**Adjusting strain along [100] under uniaxial stress to reach a target mean nearest-neighbour distance in Zr3Nb2O10 (C2/m)**

This section finds the strain along [100] under uniaxial stress at which the mean nearest-neighbour distance of Zr3Nb2O10 (C2/m) comes to 2.1689 Å, within 0.0009 Å, using calculations with MACE-MPA-0 in MACE 0.3.16. Calculations are available only at -2.4, -1.6, -0.8 and 0 %.

The search begins at 0 %, which gives 2.1880 Å. So far the value is too high. It is known that stretching a crystal usually moves its atoms apart, and this points to −0.8 % as the next setting. The calculation there gives 2.1816 Å. A linear estimate from the two latest runs gives about −2.39 %. Running at −2.4 %, the closest available setting, yields 2.1695 Å. Since the value is now within the tolerance, no further runs are needed. The search took three runs in all.

The runs are listed here in the order in which they were made.

```
strain (%),mean nearest-neighbour distance (Å)
0,2.1880
-0.8,2.1816
-2.4,2.1695
```